### On the dependence of the lattice parameter c of Ni3PdSiGe (Pmma) on pressure

The question taken up next concerns Ni3PdSiGe (Pmma): which pressure gives it a lattice parameter c of 8.060 Å, to within 0.006 Å? It is settled by calculations with PBE in VASP 6.6.1. Calculations are available at 0, 1.5, 3, 4.5 and 6 GPa and at no other settings.

A first calculation is made at 4.5 GPa and returns 8.078 Å.

It is known that pressure usually shortens the lattice parameters. Given a value that is too high, the search turns to 6 GPa, where the result is 8.048 Å. No available setting meets the target of 8.060 Å within the tolerance. It lies between the results for 4.5 GPa and 6 GPa, which are neighbours, and the nearer one is 6 GPa, giving 8.048 Å. Joining the two results by a straight line gives about 5.4 GPa.